For CdPbTe2 (P3m1), which pressure gives a density of 6.62 g/cm³, within 0.02 g/cm³? I find out by running LDA calculations in Quantum ESPRESSO. Keep in mind that the calculations cover just 0, 0.5, 1, 1.5 and 2 GPa. Values in between were not computed.

My first run, at 0 GPa, gives 6.27 g/cm³. The current result is too low. I use the fact that pressure raises the density to choose the side, and run 1 GPa. The result is 6.45 g/cm³.

Drawing a straight line through the last two results, I expect the target near 1.94 GPa. I run the closest available setting, 2 GPa, and get 6.62 g/cm³. The result lies within the tolerance, so I am done after three runs.

The table below lists all the runs I have just described, in the order in which I made them.

| pressure (GPa) | density (g/cm³) |
|---|---|
| 0 | 6.27 |
| 1 | 6.45 |
| 2 | 6.62 |